**Finding the pressure that gives a target lattice parameter c for ScIn2AsP2 (P-6m2)**

Target: lattice parameter c of ScIn2AsP2 (P-6m2) equal to 9.542 Å within 0.030 Å, varying pressure. Method PBE+D3(BJ), code VASP. Only 0, 1.5, 3 and 4.5 GPa can be run, and nothing in between.

I began at 3 GPa and got 9.067 Å. The last value is too low, and pressure usually shortens the lattice parameters. The next setting is therefore 0 GPa, with a result of 9.557 Å. That is within the tolerance of the target, so the search stops here after two runs. For exactly 9.542 Å, interpolation between the runs gives about 0.09 GPa.